We look for the strain along [010] under uniaxial stress that gives RbTaO3 (C2/m) a minimum direct gap of 3.615 eV, within 0.009 eV, using PBEsol calculations in VASP. The available runs cover 0, +1.2, +2.4 and +3.6 % and nothing in between.

Starting from +3.6 %, the calculation gives 3.485 eV.
The search began at one boundary of the settings, where the value proved too low. Moving to the only side left, it tries +2.4 % and finds 3.543 eV.
Drawing a straight line through the last two points puts the target near +0.9 %. The closest setting we can use is +1.2 %, and it yields 3.595 eV.
The value moved toward the target without reaching it. Going further on, to 0 %, gives 3.640 eV.
No setting reaches the target of 3.615 eV. It lies between the results for the neighbouring settings 0 % and +1.2 %, but neither is within the tolerance. The closer of the two is +1.2 %, with 3.595 eV, and a straight line between the two results meets the target at about +0.7 %.